At which biaxial strain in the (110) plane does the volume per atom of SiO2 (I-4) reach 17.020 Å³, within 0.050 Å³? This was determined by PBE calculations in VASP 6.6.1. Results can be obtained at -1.5, -0.75, 0, +0.75 and +1.5 %, but not at intermediate or further settings.

The first run, at 0 %, gives 16.577 Å³. The result up to this point is too low. Given that stretching a crystal usually gives it more volume, the setting +0.75 % is taken next, and it gives 16.808 Å³. A straight line through the last two runs reaches the target at about +1.44 %. The nearest available setting, +1.5 %, gives 17.041 Å³. This value meets the target within the tolerance, and the search is therefore complete.